We want to know at what biaxial strain in the (001) plane the density of VIrSi2 (Pmc2_1) comes to 9.438 g/cm³, give or take 0.008 g/cm³. To find out, we run PBEsol in VASP. The available settings are -3, -2, -1 and 0 %. Nothing in between can be computed.

The first setting is 0 %, which gives 9.377 g/cm³. The result so far is too low. Since stretching a crystal usually lowers its density, the next run uses −1 %, which gives 9.433 g/cm³. This value is close enough to the target, and we stop after two runs.